Which of 11 crystals that contain zirconium has a shear modulus of 63.96 GPa, within 4.00 GPa? We calculate the shear modulus with SevenNet-0 in SevenNet 0.13.0, one candidate at a time.

Earlier calculations give the volume per atom for every candidate, as shown in the following table.

| candidate | structure | volume per atom (Å³) |
|---|---|---|
| ZrHfRe2Si2 | Pm | 16.12 |
| ZrHfRe2Si2 | P-62m | 16.12 |
| BaCaZr2O6 | Fm-3m | 14.93 |
| ZrTiPb2O6 | P4/mmm | 13.80 |
| ZrHf2CN2 | Imm2 | 12.20 |
| BaSrZrTiO6 | Pmm2 | 14.12 |
| Zr2Cr2SiC3 | P3m1 | 12.08 |
| ScZrC2 | R-3m | 13.20 |
| Zr2TiNbSi4 | Pm | 16.53 |
| BaZrO2 | R3m | 21.03 |
| Zr2TaC | P6_3/mmc | 17.06 |

A useful pattern from earlier results: among crystals that contain zirconium, a larger volume per atom mostly comes with a lower shear modulus. We will use this as a guide.

1. We start with ScZrC2. The calculation gives 119.09 GPa.
2. The result is above the target. Following the rule of thumb, we move to a larger volume per atom and choose Zr2TaC (17.06 Å³), which gives 25.88 GPa.
3. From a linear estimate through the last two points, the target lay near a volume per atom of 15.48 Å³. The nearest candidate left was BaCaZr2O6, with 14.93 Å³. Its result was 86.68 GPa.
4. We are above the target, so we go to Zr2TiNbSi4, whose volume per atom of 16.53 Å³ is larger. This gives 61.30 GPa.

This crystal matches the target closely enough, and the search is complete.